Setting the volume per atom of SiGe6Sn (R3m) by varying the biaxial strain in the (11-20) plane

Which biaxial strain in the (11-20) plane gives SiGe6Sn (R3m) a volume per atom of 25.58 Å³, allowing 0.04 Å³? The answer comes from calculations with GFN1-xTB, run in tblite. Runs can only be done at -1, 0, +1 and +2 %. Nothing in between is available.

The first run, at 0 %, gives 25.01 Å³. So far the result is too low. It is known that stretching a crystal usually gives it more volume. This points to +1 % as the next setting, and it gives 25.29 Å³. A straight line through the last two runs reaches the target at about +2.0 %. The nearest available setting is +2 %, which gives 25.59 Å³. This meets the target: at +2 %, the value is 25.59 Å³.

Each run described in this section is given in the table, ordered by when it was made.

```
strain (%)  volume per atom (Å³)
0                          25.01
1                          25.29
2                          25.59
```